This search goes through 8 crystals of the CsCl type that contain aluminium one at a time, calculating the Fermi velocity with WC in Quantum ESPRESSO, until one reaches 2.56 ×10⁵ m/s within 0.20 ×10⁵ m/s. Known values of the mean atomic mass for the candidates are as follows.

```
candidate  mean atomic mass (u)
MnAl                         41
AlPt                        111
AlNi                         43
AlFe                         41
AlRu                         64
TiAl                         37
AlCo                         43
AlIr                        110
```

The choice is guided by earlier results for crystals of the CsCl type that contain aluminium: in these, a higher mean atomic mass usually comes with a higher Fermi velocity. The first candidate is AlIr, with a Fermi velocity of 4.52 ×10⁵ m/s. The value is too high, so the next candidate, AlRu, has a lower mean atomic mass (64 u). It yields 5.62 ×10⁵ m/s. The result for AlRu moved away from the target, against the rule of thumb, so the mean atomic mass is not all that counts. The search continues. Since the result is too high, the next candidate has a lower mean atomic mass. We choose TiAl (37 u) and obtain 2.76 ×10⁵ m/s. This is the crystal sought, so the search ends here.